**A target band gap among films with (0001) faces**

Target: a band gap of 3.562 eV, within 0.200 eV, among 14 films with (0001) faces. Candidates are computed in turn with PBE in Quantum ESPRESSO 7.5. Each candidate's mean nearest-neighbour distance, taken from earlier calculations:

```
candidate        crystal structure                     film  mean nearest-neighbour distance (Å)
MgSiO3(0001)                   R-3                   18.3 Å                                1.825
NbMo2(0001)              CdI2 type                   14.0 Å                                2.669
La2O3(0001)                  P-3m1                   12.4 Å                                2.440
MgZnSn2O6(0001)                  –  10 Å, Zn at the surface                                2.006
SiO2(0001)                  P3_121                    7.3 Å                                1.590
Zn(0001)                         –   7 Å, Zn at the surface                                2.633
Cu3Sn(0001)               P6_3/mmc                    4.3 Å                                2.626
AlGaO3(0001)                   R-3                    4.5 Å                                1.822
Mg2TiSnO6(0001)                  –   9 Å, Sn at the surface                                1.910
NbAlC2(0001)                     –   9 Å, Al at the surface                                2.126
ScInO3(0001)                   R-3                   14.5 Å                                2.079
GaP(0001)                     R-3m                   12.9 Å                                2.343
MgSnO3(0001)                   R-3                   14.3 Å                                2.029
LiTaO3(0001)                   R-3                    9.7 Å                                1.946
```

The choice is guided by earlier results for films with (0001) faces: a larger mean nearest-neighbour distance has mostly come with a smaller band gap.

First up is MgZnSn2O6(0001), at 2.487 eV. Since the result falls short of the target, the next candidate is chosen with a smaller mean nearest-neighbour distance. This is AlGaO3(0001), with a mean nearest-neighbour distance of 1.822 Å, and its calculation yields 2.718 eV. The result is too low. Next comes SiO2(0001), whose mean nearest-neighbour distance is smaller (1.590 Å). It gives 3.512 eV. This is the crystal that was wanted, and the search ends.